We ask which of 9 crystals that contain copper has an entropy at 298 K of 29.48 J/(K·mol of atoms), within 0.70 J/(K·mol of atoms). The entropy at 298 K is calculated with PBEsol in VASP, one candidate at a time.

Each candidate's mean nearest-neighbour distance is known from earlier calculations. These values are shown below.

<table>
<tr><th>candidate</th><th>structure</th><th>mean nearest-neighbour distance (Å)</th></tr>
<tr><td>Cu3SbTe4</td><td>P-43m</td><td>2.693</td></tr>
<tr><td>CuAuSn</td><td>I4/mmm</td><td>2.667</td></tr>
<tr><td>InCuO2</td><td>P6_3/mmc</td><td>1.915</td></tr>
<tr><td>ScCu2</td><td>I4/mmm</td><td>2.642</td></tr>
<tr><td>Cu3AgI4</td><td>P-43m</td><td>2.609</td></tr>
<tr><td>Cu3Pd</td><td>Cu3Au type</td><td>2.586</td></tr>
<tr><td>Cu3AsSe4</td><td>P-43m</td><td>2.377</td></tr>
<tr><td>Cu2ICl</td><td>P-4m2</td><td>2.390</td></tr>
<tr><td>Y4CuIr3</td><td>Im-3m</td><td>2.937</td></tr>
</table>

Earlier results give a useful pointer here: among crystals that contain copper, those with a larger mean nearest-neighbour distance tend, in most cases, to have a higher entropy at 298 K as well.

The search starts with Cu2ICl, whose entropy at 298 K is found to be 42.95 J/(K·mol of atoms). As the value is too high, the next candidate should have a smaller mean nearest-neighbour distance. For InCuO2, with 1.915 Å, the calculation gives 24.68 J/(K·mol of atoms). As the value is too low, the next candidate should have a larger mean nearest-neighbour distance. For Cu3AsSe4, with 2.377 Å, the calculation gives 38.62 J/(K·mol of atoms). The search can be summarised briefly. Its guiding rule and the values found so far indicate a mean nearest-neighbour distance between 1.915 Å and 2.377 Å for the wanted crystal. No candidate left to try has a value in that window, and so the search concludes without a result. Across the three runs, the value nearest the mark was 24.68 J/(K·mol of atoms), obtained for InCuO2.